Which of 10 crystals that contain bismuth has a maximum zone-centre phonon frequency without LO shift of 456 cm⁻¹, within 20 cm⁻¹? The maximum zone-centre phonon frequency without LO shift is calculated for one candidate at a time with PBEsol in the unnamed code.

For each candidate, the bulk modulus is already known from earlier calculations:

```
candidate      structure  bulk modulus (GPa)
GaIn2Bi3            Imm2               37.63
Sc2BiP          P6_3/mmc               81.93
Ni3Sn2Bi2           C2/m               99.64
Bi4AsIO4            C2/m               63.06
CaMgBiF           P4/nmm               45.56
TiAlBi2O6         P4/mmm              196.37
Ba2Na4SrCaBi4       C2/m               26.86
RbNaBi2F8           P2/m               47.81
Sc2BiF9             Cmmm               84.03
BiVO4               Cmmm              163.38
```

In earlier results for crystals that contain bismuth, bulk modulus and maximum zone-centre phonon frequency without LO shift have mostly risen together, a higher bulk modulus going with a higher maximum zone-centre phonon frequency without LO shift. This helps decide which candidate to try.

The first candidate is CaMgBiF, with a maximum zone-centre phonon frequency without LO shift of 290 cm⁻¹. That is too low, so a crystal with a higher bulk modulus comes next: Sc2BiF9, whose bulk modulus is 84.03 GPa. It gives 601 cm⁻¹. Joining the last two results with a straight line points to a bulk modulus of roughly 66.09 GPa. Of those left, Bi4AsIO4, at 63.06 GPa, is nearest. It gives 458 cm⁻¹. This is the crystal the search was looking for, found after three runs.